This entry tracks a search over share of Hf replaced by Zr for Hf4NbC3N2 (Imm2). The target is a volume per atom of 11.941 Å³ within 0.020 Å³, and each run uses PET-MAD-S 1.6 in UPET. Of all possible settings, only 0, 25, 50, 75 and 100 % can be used in a run.

First run at 25 %: 12.045 Å³.

Above target so far. To find out which way to go, the next run is at 75 % and gives 12.283 Å³.

From the last two runs, a linear estimate gives roughly 3 %. The closest setting that can be run is 0 %, and it yields 11.928 Å³.

This meets the tolerance. Search finished.